The question was at which strain along [11-20] under uniaxial stress the electronic permittivity of AlGa2N3 (P3m1) would be 5.283, with a tolerance of 0.005. It was answered by runs with LDA in VASP. The runs were restricted to the following settings: -1.5, 0, +1.5 and +3 %.

The run at 0 % came first and gave 5.253. The value lay below the target. Since a single run gave no direction, a second was made at -1.5 %, giving 5.230.

A straight line through the last two runs reached the target at about +2.0 %. The nearest available setting, +1.5 %, gave 5.286. This lay within the tolerance, and no further settings were tried.